## Solution: choosing one of the crystals of space group P3m1 that contain nitrogen by its density

I search 14 crystals of space group P3m1 that contain nitrogen for a density of 11.75 g/cm³, allowing 0.20 g/cm³. One candidate at a time, I compute the density with PBEsol in VASP.

I use the known mean atomic mass of the candidates, given in the following table.

```
candidate,mean atomic mass (u)
Sc3In4BN8,45
Al3GaP2N2,30
Ti2SnCN2,42
ScAlGa2N4,33
ScInB4N6,24
Ta3Nb3CN2,96
Zr2HfC2N,66
B3PN2,15
NbVN2,43
InTlN2,87
MgZnNF,31
Al2InBN4,29
Nb6WC2N5,60
AlIn2SbN2,68
```

I choose using a trend from earlier results for crystals of space group P3m1 that contain nitrogen: where the mean atomic mass is higher, the density is mostly higher as well.

My first choice is Nb6WC2N5, which gives 9.25 g/cm³.

To bring the value up I need a higher mean atomic mass, so I calculate InTlN2 (87 u) and find 8.77 g/cm³.

With InTlN2 I went further from the target, contrary to the rule of thumb. The mean atomic mass alone does not decide the matter, and I go on. Since that falls short, I pick Ta3Nb3CN2, with the higher mean atomic mass of 96 u. Its result is 11.83 g/cm³.

This is the crystal I was looking for, found after three runs.